For Ba4TiRuO8 (Cmmm), I need the strain along [010] under uniaxial stress that brings the volume per atom to 15.861 Å³, within 0.005 Å³. The runs use MACE-MPA-0 in MACE. I can only run the calculation at -1.5, -1, -0.5 and 0 %.

I begin with 0 % and get 15.895 Å³. So far the result is too high. I know that stretching a crystal usually gives it more volume. That points to -1 %, and there I got 15.832 Å³. The last two points, joined by a straight line, put the target near -0.54 %. Closest available: -0.5 %. It gives 15.863 Å³. This result is within the tolerance, so no further runs are needed.